### Adjusting the pressure to reach a wanted volume per atom in NiPtRu2 (P2/m)

Our target is a volume per atom of 13.38 Å³ for NiPtRu2 (P2/m), with a tolerance of 0.03 Å³. The quantity to vary is the pressure. Calculations are done with PBE in GPAW. Runs are possible only at the settings 0, 3, 6 and 12 GPa.

The first run is at 3 GPa. It gives 13.46 Å³.

We have a value that is too high. It is known that pressure lowers the volume per atom. That points the search toward 6 GPa. With 6 GPa we obtain 13.32 Å³.

The settings 3 GPa and 6 GPa are neighbours. The target 13.38 Å³ lies between their results. Neither result is within the tolerance, however. The closer of the two is 6 GPa, with 13.32 Å³. A straight line between the two results reaches the target at about 4.7 GPa.